Calculations with PBEsol in VASP are used to determine the strain along [100] under uniaxial stress at which Cs3Bi2 (C2/c) attains a volume per atom of 49.853 Å³, to within 0.020 Å³. The calculations, however, can be carried out only at the settings -1, -0.5, 0, +0.5 and +1 %, and the answer must therefore be sought among these values.

We begin at -1 %, where the calculation gives 49.469 Å³. It is known that stretching a crystal usually gives it more volume. With the current value too low, this fixes the side on which the search must continue, and the run with 0 % returned 49.656 Å³. Taking the last two results as lying on a straight line gives an estimate of about +1.05 % for the target. The closest setting available is +1 %, where the calculation gives 49.841 Å³. This meets the target 49.853 Å³ within the tolerance, which concludes the search after three runs.